Among 13 crystals that contain lead, the search looks for one with a band gap of 3.79 eV, within 0.20 eV. Each candidate is calculated separately with HSE06 in VASP. A prior relaxation with r2SCAN provided the crystal structures for these calculations.

The known mean atomic mass of the candidates is as follows.

| candidate | structure | mean atomic mass (u) |
|---|---|---|
| CaHfPb2O6 | P4mm | 72.9 |
| Pb4Se3S | P-6m2 | 137.2 |
| Zn2SnPbAs4 | Ama2 | 94.5 |
| CaTi2PbO6 | Pmm2 | 43.9 |
| Sn3Pb5Se8 | P2/m | 126.5 |
| ZnBePb2As4 | P1 | 98.6 |
| Pb8SeS7 | P2/m | 122.6 |
| Sr2TiPbO6 | Amm2 | 52.6 |
| SrTi2PbO6 | Pmm2 | 48.7 |
| Hg3Pb3Te5S | Pmmm | 157.8 |
| Pb3Te2Se | P-3m1 | 159.3 |
| Zr2TiPb3O9 | Pm | 66.4 |
| MgTi2PbO6 | Pmm2 | 42.3 |

In crystals that contain lead, the band gap is mostly smaller when the mean atomic mass is higher, as earlier results show. The search uses this trend to pick candidates.

For CaHfPb2O6, the first candidate, the result is 2.17 eV.

To raise the result, the search moves to a lower mean atomic mass, choosing MgTi2PbO6 (42.3 u). Its result is 4.09 eV.

The last two results define a straight line that meets the target at a mean atomic mass of about 47.1 u. The nearest remaining candidate, SrTi2PbO6 at 48.7 u, yields 3.39 eV.

The result is too low, so the next candidate has a lower mean atomic mass: CaTi2PbO6, with 43.9 u. It gives 3.90 eV.

This crystal is the one that was looked for, and the search ends after four runs.